**Which of the crystals that contain cadmium has the wanted effective electron mass**

Among 11 crystals that contain cadmium, one is sought whose effective electron mass lies within 0.010 mₑ of 0.151 mₑ. Candidates are calculated one after the other, using LDA in SIESTA 5.4.2.

The table lists the minimum direct gap of each candidate, taken from earlier calculations.

| candidate | minimum direct gap (eV) |
|---|---|
| Mg2CdO3 (C2/m) | 2.5 |
| BaCdW2O8 (I-4) | 2.7 |
| CdPbTe2 (P3m1) | 1.4 |
| Cs2CdPbI6 (Fm-3m) | 1.5 |
| Mg2CdHg2Te5 (I-4m2) | 0.6 |
| Cd2Pb2TeSeS2 (Amm2) | 0.8 |
| Mg2Cd2TeSeS2 (Amm2) | 1.1 |
| CsCdF3 (cubic perovskite) | 4.5 |
| Cd3Te2Se (Imm2) | 0.5 |
| Mg2Cd4SeS5 (P3m1) | 1.1 |
| Mg2ZnCdO4 (R-3m) | 2.0 |

Earlier data on crystals that contain cadmium link the minimum direct gap to the effective electron mass. A larger minimum direct gap there mostly means a larger effective electron mass. This directs the search.

The first run is for Cd3Te2Se. Its effective electron mass is 0.052 mₑ. Too low. Mg2Cd2TeSeS2 is chosen next for its larger minimum direct gap of 1.1 eV. The result is 0.154 mₑ. Mg2Cd2TeSeS2 gives 0.154 mₑ, which matches 0.151 mₑ within the tolerance. The search used two runs.